### A search of crystals of space group I4/mmm for a target Fermi velocity

Here we search 9 crystals of space group I4/mmm for one with a Fermi velocity of 2.711 ×10⁵ m/s, accepting a deviation of 0.070 ×10⁵ m/s. The calculations, made one candidate at a time, use rSCAN in VASP 6.6.1. These calculations start from crystal structures that had been relaxed with PBE.

To guide the search we use the mean atomic mass, which is known for each candidate and shown in the following table.

| candidate | mean atomic mass (u) |
|---|---|
| InCo2Ni | 73 |
| FePd3 | 94 |
| Ni2W | 100 |
| VNi2 | 56 |
| MnCo2Ni | 58 |
| Co2NiPt | 93 |
| AlCo2Ni | 51 |
| TaNi2 | 99 |
| In | 115 |

Within crystals of space group I4/mmm, earlier results show that the Fermi velocity is mostly higher when the mean atomic mass is higher. This observation guides the choice that follows. Our starting candidate is InCo2Ni, whose Fermi velocity is found to be 3.519 ×10⁵ m/s. We are above the target, so we look for a lower mean atomic mass. The choice falls on MnCo2Ni, with 58 u, which gives 2.816 ×10⁵ m/s. The last two results define a straight line, which reaches the target at a mean atomic mass of approximately 56 u. The remaining candidate nearest to this is VNi2, with 56 u, and it gives 2.700 ×10⁵ m/s. This crystal meets the target within the tolerance, which concludes the search.